# Data on crystals of space group R-3m that contain boron: selection by shear modulus

Sought: a crystal among 12 crystals of space group R-3m that contain boron whose shear modulus is 261.2 GPa, within 4.0 GPa. The shear modulus is obtained with PBEsol in VASP, for one candidate at a time.

Values of the formation energy from earlier calculations are given below for all candidates.

```
candidate,formation energy (eV/atom)
Ti2TaB6,-1.02
YHf2B6,-0.92
Hf2TiB6,-1.08
Zr2HfB6,-1.09
TaNb2B6,-0.77
Zr2AlB6,-0.69
Mg2HfB6,-0.39
ZrV2B6,-0.79
Zr2VB6,-0.90
LuY2B6,-0.66
ZrHf2B6,-1.09
Y2MgB6,-0.43
```

For crystals of space group R-3m that contain boron, earlier results indicate that the shear modulus mostly falls as the formation energy rises. Candidates were therefore chosen on this basis. For the first candidate, Mg2HfB6, a value of 155.8 GPa is found. The last value lies below the target. Moving to a lower formation energy, Ti2TaB6 (−1.02 eV/atom) is calculated, and 260.4 GPa is obtained. The target 261.2 GPa is thereby met, so this crystal was taken as the one looked for.